Setting the biaxial strain in the (010) plane to get the target minimum direct gap for TaNbIn2O8 (P2)

The question was what biaxial strain in the (010) plane brings the minimum direct gap of TaNbIn2O8 (P2) to 3.502 eV, give or take 0.009 eV. I searched for the answer with PBEsol in the unnamed code. Any run I do has to be at one of -1.5, -0.75, 0, +0.75 and +1.5 %, as no other settings are possible.

I started at 0 % and got 3.547 eV. Since the value was too high and one run says nothing about the direction, I checked +0.75 % too and found 3.506 eV. Close enough to the target, so I stopped here.